### Picking, from films with (110) faces that contain germanium, a crystal with a chosen work function

The task is to find, among 15 films with (110) faces that contain germanium, a crystal whose work function is 4.68 eV within 0.03 eV. Each candidate is computed in turn with PBEsol in VASP 6.6.1. For each candidate, the mean nearest-neighbour distance from earlier calculations is listed here.

```
candidate        crystal structure                    film  mean nearest-neighbour distance (Å)
Ru2SiGe(110)                P4/mmm                   6.3 Å                                2.490
In2Ge(110)            antifluorite                  11.9 Å                                2.880
NiRuGe2(110)                P4/mmm                   4.3 Å                                2.497
CoGe(110)                CsCl type                  12.2 Å                                2.425
BeOs4Si2Ge(110)                  –  8 Å, Ge at the surface                                2.448
NiSiGe(110)           half-Heusler                   7.8 Å                                2.354
NiPtSiGe(110)                 Pmm2                   4.7 Å                                2.335
MoSiGe(110)                   I4mm                   4.6 Å                                2.514
CdCoNiGe(110)                 P4mm                   6.0 Å                                2.444
GeBiTe2(110)                  P2/m                   9.2 Å                                2.888
ZnCoRuGe(110)                F-43m                   6.2 Å                                2.466
WMoSi3Ge(110)                 P4mm                   9.1 Å                                2.528
Pd3Ge2Sn10(110)                  –  8 Å, Ge at the surface                                2.677
TiSiGe(110)                   C2/c                   7.6 Å                                2.538
CoPtSiGe(110)                 P4mm                   4.6 Å                                2.324
```

Earlier results for films with (110) faces that contain germanium show that those with a larger mean nearest-neighbour distance mostly have a smaller work function. This guides the choice of the next candidate. A first calculation on WMoSi3Ge(110) returns 4.38 eV. To bring the value up, the next candidate has a smaller mean nearest-neighbour distance: CoGe(110) (2.425 Å). It returns 4.70 eV. Here we have found the crystal in question, and no further run is needed.